We search 14 crystals of four elements for a crystal whose maximum zone-centre phonon frequency without LO shift is 352.57 cm⁻¹ to within 20.00 cm⁻¹. Each candidate is calculated separately with PET-OMat-S, using UPET.

Each candidate is listed with its mean atomic mass, which is known beforehand.

| candidate | structure | mean atomic mass (u) |
|---|---|---|
| Cu2PbPN | P4/mmm | 75.85 |
| Li2NbVO6 | R3 | 25.37 |
| KMnP2S7 | C2 | 34.58 |
| VAlSiC | R3m | 29.50 |
| Al4SbAs2P | R3m | 51.31 |
| Cr2Mo4CN | P-3m1 | 64.23 |
| Al4GaInN6 | P3m1 | 31.38 |
| AlPd6BBi | P-6 | 98.37 |
| NaScI2N2 | P4/mbm | 58.29 |
| Zr3HfTi2N6 | Cm | 52.66 |
| Ta3AlCo6Ir2 | Cm | 108.99 |
| Zn4SiSnO8 | I-4 | 38.31 |
| MnCdPI | P3m1 | 81.31 |
| LuScGa6N8 | C2/m | 46.89 |

We can use a trend from earlier results for crystals of four elements: those with a higher mean atomic mass mostly show a lower maximum zone-centre phonon frequency without LO shift. First, KMnP2S7 is calculated, with a result of 568.28 cm⁻¹. The result is too high. Going to a higher mean atomic mass leads us to Al4SbAs2P (mean atomic mass 51.31 u), with a result of 409.59 cm⁻¹. From a straight line through the two most recent results, the target corresponds to a mean atomic mass of about 57.32 u. The closest remaining crystal is NaScI2N2 (58.29 u), with a result of 1826.32 cm⁻¹. With NaScI2N2, the result moved the wrong way. The rule of thumb is only a rough guide, and the mean atomic mass is not all that matters. We carry on. Because the last result is too high, the next choice is Ta3AlCo6Ir2, a crystal with a higher mean atomic mass (108.99 u). It gives 359.53 cm⁻¹. The target is met by Ta3AlCo6Ir2, at 359.53 cm⁻¹.